The lattice parameter a of MgTe (wurtzite) is to be brought to 4.152 Å, within 0.030 Å, by choosing the share of Te replaced by S. The calculations use VASP 6.6.1 with LAK. Calculations can be done at 0, 25, 50, 75 and 100 % and at no other setting.

The first run, at 100 %, gives 4.020 Å. A value that is too low at the outermost setting leaves a single direction open. The search therefore continues with 50 % and obtains 4.319 Å. A straight line through the last two runs reaches the target at about 78 %. The nearest setting available is 75 %, which gives 4.170 Å. With this value the target of 4.152 Å is met, and no further run is needed.